Target: a volume per atom of 16.31 Å³ within 0.03 Å³ for W3Mo (R-3m). Variable: biaxial strain in the (11-20) plane. Calculations: PBE, VASP 6.6.1. The admissible settings are 0, +1.2, +2.4 and +3.6 %, and no others.

The first run is at 0 % and gives 16.08 Å³. It is known that stretching a crystal usually gives it more volume. With the value too low, the search moves to +1.2 %, which gives 16.30 Å³. The result lies within the tolerance around the target 16.31 Å³. The search stops after two runs.